Among 13 films that contain sulfur, I look for one with an electron affinity of 6.134 eV, allowing 0.080 eV either way. Each candidate is calculated separately with PBE in GPAW. Earlier calculations give the band gap of each candidate, listed in the table below.

| candidate | crystal structure | film | band gap (eV) |
|---|---|---|---|
| As2Te2S(010) | C2/m | 3.9 Å | 0.978 |
| NaS2(110) | I-42d | 10.3 Å | 1.808 |
| Mg2Zn8Te5S5(11-20) | – | 8 Å, Te at the surface | 2.279 |
| CuInS2(110) | I-42d | 7.9 Å | 0.677 |
| PtSiS(001) | P2_13 | 5.8 Å | 0.914 |
| La2S2O(010) | Pnma | 6.1 Å | 2.145 |
| Cd2SeS(11-20) | R-3m | 4.0 Å | 1.060 |
| Zn4Te2SeS(010) | Cm | 8.3 Å | 1.879 |
| WSBr(001) | F-43m | 5.0 Å | 0.253 |
| RbYS2(11-20) | R-3m | 6.1 Å | 1.792 |
| Ag2GeS3(010) | Cmc2_1 | 3.5 Å | 1.443 |
| Ti3SO5(100) | – | 14 Å, S at the surface | 0.176 |
| Cd4Se3S(010) | Cm | 10.8 Å | 1.415 |

For films that contain sulfur, earlier results suggest that the electron affinity is mostly smaller where the band gap is larger. I let this guide the search.

1. First I calculate RbYS2(11-20), which gives 2.275 eV.
2. Since the value is too low, I choose a crystal with a smaller band gap, namely WSBr(001) at 0.253 eV. Its result is 4.151 eV.
3. Too low, so the next candidate should have a smaller band gap. I pick Ti3SO5(100), with 0.176 eV, which gives 6.125 eV.

This crystal meets the requirement, so no further candidates need to be checked.